Solution sheet: elastic constant C11 of crystals of three elements

The candidates are 10 crystals of three elements. The goal is an elastic constant C11 of 108.69 GPa, within 10.00 GPa. We calculate the elastic constant C11 of one candidate after another, with PET-OMat-S in UPET. Earlier calculations give the mean nearest-neighbour distance of each candidate. The table lists them.

\begin{tabular}{lrr}
\hline
candidate & structure & mean nearest-neighbour distance (Å) \\
\hline
Ag2PSe & R-3m & 2.6516 \\
GaAgTe2 & I-42d & 2.7123 \\
CoNi2Pd & P-6m2 & 2.4853 \\
W3MoN4 & P3m1 & 2.0104 \\
FeCo3Pt2 & P3m1 & 2.5263 \\
Co5Ag6Au & P3m1 & 2.6356 \\
Gd3AlGe & Pm-3m & 2.9319 \\
Zr6Sn2B & P-62m & 2.7943 \\
MgHgS2 & P4/mmm & 2.7146 \\
In2GeTe & I-42d & 2.7410 \\
\hline
\end{tabular}

Earlier results for crystals of three elements show that a larger mean nearest-neighbour distance mostly goes with a lower elastic constant C11. We use this to choose.

1. First candidate: GaAgTe2. Result: 54.67 GPa.
2. Too low. Next is Ag2PSe, whose mean nearest-neighbour distance is smaller (2.6516 Å). The result is 118.09 GPa.

This crystal fits. The search stops here.